# Tuning the mean nearest-neighbour distance of Ta2Co3Mo3 (Amm2) by pressure

The aim was to find the pressure that brings the mean nearest-neighbour distance of Ta2Co3Mo3 (Amm2) to 2.594 Å, within 0.001 Å. I calculated it with EAM in LAMMPS. My runs can be set up at 0, 2.5, 5, 7.5 and 10 GPa and nowhere else.

At 0 GPa, the first run gives 2.602 Å. So far the value is too high. Since pressure usually brings the atoms closer together, I moved to 2.5 GPa, which gives 2.594 Å. I accepted this value, since it lies within the tolerance, and made no further runs.